For AlGa2InO6 (Cm), I searched for the biaxial strain in the (010) plane that brings the volume per atom to 11.83 Å³ ± 0.03 Å³. All runs used MACE-MPA-0 in MACE 0.3.16. In this setup, runs are possible only at -1, 0, +1 and +2 %.

At 0 %, the first result was 11.59 Å³. The value so far is too low. Since stretching a crystal usually gives it more volume, I moved to +2 %, which gave 11.93 Å³.

A straight line through the last two runs reaches the target at about +1.4 %. The nearest available setting is +1 %, which gave 11.76 Å³. I found no setting that gives 11.83 Å³ within the tolerance. The settings +1 % and +2 % are adjacent, and their results lie on either side of the target without reaching it. Of the two, +1 % comes closest with 11.76 Å³. Interpolating linearly, the target would be reached at about +1.4 %.